Tuning the transverse strain of NiCu3 (I4/mmm) by strain along [100] under uniaxial stress

We look for the strain along [100] under uniaxial stress that brings the transverse strain of NiCu3 (I4/mmm) to -0.80 %, within 0.08 %, calculating each setting with PBEsol in VASP 6.6.1. Only the settings -2, -1, +1 and +2 % are available, so the search is limited to these values.

The search opens with a run at +1 %, which gives -0.39 %. Because a crystal that is stretched in one direction usually shrinks across it and the current value is too high, the next setting to try is +2 %. This yields -0.76 %. This is within the tolerance, so the search ends here.